The density of states near the Fermi level of crystals that contain vanadium: a search for a given value

This search aimed to find, among 10 crystals that contain vanadium, one whose density of states near the Fermi level came within 0.020 states/eV per atom of 1.324 states/eV per atom. Each candidate was calculated in turn with PBE using GPAW. Relaxation of the crystal structures had been carried out beforehand with LDA.

Each candidate's mean atomic mass was available in advance and is shown in the table below.

| candidate | mean atomic mass (u) |
|---|---|
| Nb3V3Sn2 (R32) | 84 |
| VCoSe4 (Cmmm) | 71 |
| VCoS4 (Cmmm) | 40 |
| VP (NiAs type) | 41 |
| TaVCrC (P-3m1) | 74 |
| VAlFeCo (F-43m) | 48 |
| Sc2VN3 (P-3m1) | 30 |
| NbVCo6 (P4/mmm) | 62 |
| NbVC (P2/m) | 52 |
| TaNbVC3 (P3m1) | 60 |

The choice was guided by earlier results for crystals that contain vanadium, in which a higher mean atomic mass mostly went with a higher density of states near the Fermi level. The search began with VP, which gave 0.594 states/eV per atom. To bring the value up, the search moved to a higher mean atomic mass: Nb3V3Sn2, with 84 u, gave 1.338 states/eV per atom. This was the crystal that had been sought, and the search ended there.